### Finding the biaxial strain in the (001) plane that gives TaNbAsP (Imm2) a set volume per atom

Question: at which biaxial strain in the (001) plane does the volume per atom of TaNbAsP (Imm2) reach 16.44 Å³, within 0.02 Å³? Answered with PBE calculations in VASP. Calculations can be done at -3, -2, -1 and 0 % only.

Starting at -1 %, the result is 16.60 Å³. Current value: too high. It is known that stretching a crystal usually gives it more volume. This points to -3 % as the next setting, and it gives 16.28 Å³.

Drawing a straight line through the last two results gives about -2.0 %. -2 % is the nearest setting and yields 16.44 Å³. This is within the tolerance, so the search ends.